Matching a wanted effective electron mass within a set of crystals with the zinc-blende structure

The task is to find, among 10 crystals with the zinc-blende structure, a crystal with an effective electron mass of 0.11 mₑ, within 0.01 mₑ. We calculate the effective electron mass for one candidate after another, with PBEsol in the unnamed plane-wave code. Earlier calculations provide the minimum direct gap of every candidate, which we collect here.

```
candidate  minimum direct gap (eV)
BP                            3.38
MgSe                          2.52
AlP                           3.15
CdS                           1.01
AlSb                          1.47
AlN                           4.06
InP                           0.57
SiC                           4.45
AlAs                          1.91
GeC                           3.39
```

Among crystals with the zinc-blende structure, a larger minimum direct gap has mostly gone together with a larger effective electron mass in earlier results. This helps us decide which candidate to try next.

We start the search with BP and obtain 0.31 mₑ. That lies above the target, so we look for a smaller minimum direct gap. The choice is CdS, whose minimum direct gap is 1.01 eV, and the result is 0.11 mₑ. That matches the target of 0.11 mₑ, so this is the crystal we wanted, and the search is complete after two runs.